Calculations with r2SCAN in VASP are used to find out at which number of layers the ionisation energy of WMoSe2S2 (Cm) equals 5.683 eV, to within 0.020 eV. The crystal structures used here were relaxed beforehand with r2SCAN+D3(BJ). Only the settings 1, 2, 3 and 5 layers can be computed.

The search starts at 3 layers, where the result is 5.256 eV. The value so far is too low, but one run gives no direction. A second run at 1 layer gives 5.682 eV. This result is within the tolerance, so the search ends here.